**Picking out one of the crystals of two elements by its volume per atom**

We are looking for a crystal among 10 crystals of two elements whose volume per atom is 25.546 Å³ to within 0.500 Å³. The volume per atom is calculated for one candidate after another, using PBE in Quantum ESPRESSO.

The table below gives the known mean atomic mass of each candidate.

| candidate | mean atomic mass (u) |
|---|---|
| TlBi (zinc blende) | 207 |
| Si4Ge (R-3m) | 37 |
| MgO (wurtzite) | 20 |
| Hf2Nb3 (Fmmm) | 127 |
| TaAs (I4_1md) | 128 |
| CuSn (CsCl type) | 91 |
| CuRu3 (P-6m2) | 92 |
| V3Si (Fm-3m) | 45 |
| YHg (CsCl type) | 145 |
| NiCu4 (C2/m) | 63 |

For crystals of two elements, earlier results show that the mean atomic mass and the volume per atom mostly rise together, so that a higher mean atomic mass goes with a larger volume per atom. We used this trend to pick the next candidate. The first candidate is TlBi, and its volume per atom comes out as 42.725 Å³. We need to bring the value down, so the next crystal should have a lower mean atomic mass. We pick CuRu3 (92 u) and get 13.507 Å³. Drawing a straight line through the last two results, we expect the target near a mean atomic mass of 139 u. The closest remaining candidate is YHg (145 u), which yields 25.878 Å³. So this is the crystal that was sought, and the search ends at this point.